### On the strain along [001] under uniaxial stress required for a given volume per atom in CoNi2PtSi4 (Pm)

At which strain along [001] under uniaxial stress does the volume per atom of CoNi2PtSi4 (Pm) reach 12.570 Å³, within 0.009 Å³? This was determined by r2SCAN calculations in VASP. Calculations are available only at -2, -1, 0, +1 and +2 %.

A first calculation at 0 % gives a value of 12.615 Å³. The result up to this point is too high. Given that stretching a crystal usually gives it more volume, the setting -1 % is taken next, and it gives 12.567 Å³. This agrees with the target of 12.570 Å³ within the tolerance, and the search ends after two runs. An interpolation between the runs places the exact target of 12.570 Å³ near -0.94 %.